The question here is the share of Zr replaced by Sn at which the band gap of ZrO2 (P4_2/nmc) comes to 1.96 eV, within 0.20 eV. It is answered by calculations with PBEsol in the unnamed code. Calculations can be done at 0, 25, 50, 75 and 100 % and at no other setting.

The first value, obtained at 25 %, is 3.71 eV. Too high as it stands, the result leaves the direction open, so a second run is made at 50 %, giving 3.19 eV.

The last step went the right way but not far enough, so the next run is at 100 %, further on. It gives 0.93 eV. By a linear estimate from the last two runs, the target lies at about 77 %. The next run is at 75 %, the nearest available setting, and gives 1.85 eV. The result lies close enough to 1.96 eV, so the search stops after four runs.